## Screening crystals with the rock-salt structure for a chosen lattice parameter a

Among 12 crystals with the rock-salt structure, one with a lattice parameter a of 4.707 Å is sought. The tolerance is 0.070 Å. Candidates are calculated one after another with RPBE+D4 in GPAW. For every candidate, the mean atomic mass is already known. It is given in the table below.

| candidate | mean atomic mass (u) |
|---|---|
| ZrC | 52 |
| ScAs | 60 |
| TiC | 30 |
| NiO | 37 |
| YSb | 105 |
| HgS | 116 |
| WC | 98 |
| SnSe | 99 |
| CdO | 64 |
| NbC | 52 |
| SrO | 52 |
| ZrS | 62 |

Among crystals with the rock-salt structure, a higher mean atomic mass mostly goes with a larger lattice parameter a. The search uses this to pick candidates.

The first candidate is ZrS. Its lattice parameter a comes out as 5.170 Å. The result is too high. So the search turns to a lower mean atomic mass. The choice is NiO, at 37 u. Its result is 4.229 Å. The target is higher than this. A higher mean atomic mass is needed. ZrC, with 52 u, yields 4.678 Å. This is within the tolerance. This crystal is the one sought.